# A search over the share of Ga replaced by Al for a target mean nearest-neighbour distance of AgGaS2 (I-42d)

The task is to find the share of Ga replaced by Al that brings the mean nearest-neighbour distance of AgGaS2 (I-42d) to 2.3272 Å, within 0.0009 Å. Each run is a calculation with PET-OMAD-S in UPET. Runs are possible at 0, 25, 50, 75 and 100 %, and at no other setting.

The search starts at 100 %, which gives 2.3244 Å.

The value from the first run is too low. That run used the outermost setting, so nothing lies further in that direction. We therefore turn to 50 %, and obtain 2.3277 Å.

That value falls within the tolerance, and the search stops here.

By interpolation, the setting for exactly 2.3272 Å is about 57.6 %.